The goal is a density of 4.19 g/cm³, within 0.01 g/cm³, for GaP (zinc blende), and the setting we vary is the pressure. All runs use PET-MAD-S 1.6 in UPET 0.3.1. Because runs can only be done at 0, 0.5, 1 and 2 GPa, the question has to be settled at one of these settings.

The search begins at 0 GPa, where the value is 4.13 g/cm³.

Our current value is too low. Physics points the way here: pressure raises the density. Following that, we moved to 1 GPa and obtained 4.19 g/cm³. That is close enough to the target of 4.19 g/cm³, and no further runs are needed.